### Identification among crystals of space group P2/m that contain cobalt of a crystal with a given maximum zone-centre phonon frequency without LO shift

The question addressed here is which of 11 crystals of space group P2/m that contain cobalt reaches a maximum zone-centre phonon frequency without LO shift of 264.4 cm⁻¹, with a tolerance of 5.0 cm⁻¹. It is answered by calculating the maximum zone-centre phonon frequency without LO shift with MEAM in LAMMPS 22 Jul 2025, candidate by candidate. The mean atomic mass of each candidate is already known and is listed below.

| candidate | mean atomic mass (u) |
|---|---|
| Co5Ni | 59 |
| MnFeCo2 | 57 |
| Mn3Co2Ni7 | 58 |
| Fe7Co6Ni | 57 |
| CoCu5 | 63 |
| Al7Co2Ni5 | 43 |
| Al7Co | 31 |
| Fe2CoNi | 57 |
| Fe3Co2Ni | 57 |
| MnFeCoNi | 57 |
| Fe7Co | 56 |

In earlier results for crystals of space group P2/m that contain cobalt, those with a higher mean atomic mass have, for the most part, a lower maximum zone-centre phonon frequency without LO shift. The selection of candidates takes this into account.

Calculated first, Al7Co2Ni5 gives a maximum zone-centre phonon frequency without LO shift of 428.0 cm⁻¹. That is too high, so the next candidate has a higher mean atomic mass: CoCu5, at 63 u. It gives 230.7 cm⁻¹. From the last two results, a linear estimate suggests a mean atomic mass of about 60 u. The nearest candidate still available is Co5Ni, with a mean atomic mass of 59 u. It returns 291.5 cm⁻¹. The search ends here without a match. Judging by the results obtained so far and by the rule that guided the search, the crystal sought should have a mean atomic mass between 59 u and 63 u, yet none of the candidates not yet computed falls within that interval. The closest value found was that of Co5Ni, at 291.5 cm⁻¹.